### Screening crystals of space group P4/mmm for a wanted Debye temperature

The question here is which of 10 crystals of space group P4/mmm has a Debye temperature of 187.0 K, within 10.0 K. We calculate the Debye temperature for one candidate at a time with SevenNet-l3i5 in SevenNet. Known mean atomic mass of the candidates:

```
candidate  mean atomic mass (u)
Ti2AlRu                   55.95
Ca3HgO4                   48.10
Mg2ZnCdO4                 36.30
YScN2                     40.47
Sr2TaFeO6                 50.80
Sr2ZrNbO6                 45.54
SrAl2PbO6                 44.48
Ba2ScTaO6                 59.66
FeCoNi6                   58.37
Ta2CoRu                  130.48
```

The choice is guided by a trend seen in earlier results for crystals of space group P4/mmm: the ones with a higher mean atomic mass mostly have a lower Debye temperature.

The first candidate, Mg2ZnCdO4, gives 528.3 K.

That is too high, so we pick a crystal with a higher mean atomic mass next: Ta2CoRu, whose mean atomic mass is 130.48 u. It gives 182.9 K.

This crystal meets the target of 187.0 K within the tolerance, and the search ends.